# Selecting from films that contain lead for a required work function

Among 11 films that contain lead, we search for one whose work function is 4.166 eV within 0.040 eV. The candidates are calculated one by one with PBEsol, using GPAW 26.7.0.

From earlier calculations, the mean nearest-neighbour distance of each candidate is already known. The values are listed below.

| candidate | crystal structure | film | mean nearest-neighbour distance (Å) |
|---|---|---|---|
| SiPbC2(11-20) | R3m | 10.2 Å | 1.95 |
| PtPb(10-10) | NiAs type | 3.7 Å | 2.75 |
| SrIn2PbTe4(110) | – | 13 Å, Sr at the surface | 3.09 |
| CrPbO4(010) | Cmmm | 10.1 Å | 1.95 |
| GePb(11-20) | P3m1 | 7.8 Å | 2.78 |
| PbBi(110) | P4/mmm | 12.2 Å | 3.37 |
| NaPb(110) | P4/mmm | 7.1 Å | 3.29 |
| In2SnPbTe4(110) | – | 13 Å, Sn at the surface | 3.03 |
| Si2PbC3(11-20) | P3m1 | 4.9 Å | 1.85 |
| LiPb(110) | CsCl type | 7.4 Å | 3.04 |
| In2GePbTe4(110) | – | 13 Å, Ge at the surface | 2.94 |

In films that contain lead, as earlier results show, the work function mostly decreases as the mean nearest-neighbour distance becomes larger. This served as our guide in the search.

For PbBi(110), the first candidate, the calculated work function is 3.970 eV.

To bring the value up, we take NaPb(110), which has a smaller mean nearest-neighbour distance (3.29 Å). This gives 3.176 eV.

The result for NaPb(110) moved away from the target, against the rule of thumb, so the mean nearest-neighbour distance is not all that counts. We continue the search. To bring the value up, we take PtPb(10-10), which has a smaller mean nearest-neighbour distance (2.75 Å). This gives 4.193 eV.

Since this crystal meets the target, we stop here.